To settle which strain along [110] under uniaxial stress yields a volume per atom of 21.468 Å³ for Al3InSe4 (Pm-3m), within 0.009 Å³, a series of HSE06 calculations was run in the unnamed code. Runs are available at -0.8, 0, +0.8 and +1.6 % and at no other settings.

Starting at 0 %, the calculation returns 21.447 Å³.

It is known that stretching a crystal usually gives it more volume. Since the value found so far is too low, the search shifts accordingly to +0.8 %, where the result is 21.492 Å³. No available setting delivers the target of 21.468 Å³ within the tolerance. It lies between the results of the neighbouring settings 0 % and +0.8 %, of which 0 % is closer at 21.447 Å³. Drawing a straight line between those two results suggests the target would be met at around +0.37 %.